Search among crystals that contain vanadium for a given maximum zone-centre phonon frequency without LO shift

The question is which of 10 crystals that contain vanadium reaches a maximum zone-centre phonon frequency without LO shift of 499.2 cm⁻¹, within 20.0 cm⁻¹. Candidates are calculated one after another using MACE-MPA-0 in MACE 0.3.16.

Known volume per atom of the candidates, taken from earlier calculations:

```
candidate            volume per atom (Å³)
V6CoCu (P-6m2)                       12.9
TaVB2 (P-6m2)                        13.3
ScVPt2 (Amm2)                        16.5
ZrVSi4 (P2)                          14.5
Ti2V2SiGe (P4mm)                     14.7
V3C2 (Pnma)                           9.7
ZrHfVN3 (I4mm)                       11.1
Ti3V2Ge3 (P6_3/mcm)                  15.2
VMoSn2S8 (C2/m)                      21.9
HfVN2 (Pmmn)                         10.2
```

Earlier results for crystals that contain vanadium show that those with a larger volume per atom mostly have a lower maximum zone-centre phonon frequency without LO shift. This guides the choice.

A first calculation for TaVB2 gives 665.2 cm⁻¹.

The value lies above the target. A larger volume per atom is called for, and ScVPt2, at 16.5 Å³, gives 210.9 cm⁻¹.

A linear estimate from the last two results points to a volume per atom near 14.5 Å³. The closest remaining candidate is ZrVSi4, at 14.5 Å³, which gives 397.1 cm⁻¹.

Target 499.2 cm⁻¹ not reached. The rule behind the search and the results to date point to a volume per atom between 13.3 Å³ and 14.5 Å³. No untried candidate lies there. The closest result came from ZrVSi4, with 397.1 cm⁻¹.